Among films with (110) faces, a crystal with the wanted ionisation energy

The ionisation energy of 9 films with (110) faces is calculated one by one with SCAN in VASP until one comes within 0.100 eV of 5.751 eV. Structural relaxation had been done earlier, with r2SCAN.

For each candidate, the band gap is already known from earlier calculations and is given below.

```json
[
  {"candidate": "ZnSnAs2(110)", "crystal structure": "I-42d", "film": "10.3 Å", "band gap (eV)": 0.460},
  {"candidate": "TlI(110)", "crystal structure": "CsCl type", "film": "14.9 Å", "band gap (eV)": 2.058},
  {"candidate": "SiO2(110)", "crystal structure": "rutile", "film": "14.8 Å", "band gap (eV)": 4.648},
  {"candidate": "TlCuSe2(110)", "crystal structure": "I-42d", "film": "8.3 Å", "band gap (eV)": 0.251},
  {"candidate": "CsCl(110)", "crystal structure": "CsCl type", "film": "14.1 Å", "band gap (eV)": 5.145},
  {"candidate": "Mg2C(110)", "crystal structure": "antifluorite", "film": "7.7 Å", "band gap (eV)": 0.459},
  {"candidate": "ScAsO4(110)", "crystal structure": "I4_1/amd", "film": "4.8 Å", "band gap (eV)": 3.902},
  {"candidate": "AlP(110)", "crystal structure": "zinc blende", "film": "9.7 Å", "band gap (eV)": 1.392},
  {"candidate": "GaAs(110)", "crystal structure": "zinc blende", "film": "22.0 Å", "band gap (eV)": 0.986}
]
```

Earlier results for films with (110) faces show that those with a larger band gap mostly have a higher ionisation energy. This guides the choice of the next candidate.

For the first candidate, Mg2C(110), the calculated ionisation energy is 4.019 eV. This is too low, so a crystal with a larger band gap is next: TlI(110), whose band gap is 2.058 eV. It gives 5.783 eV. This is the crystal sought, since its result meets the target of 5.751 eV.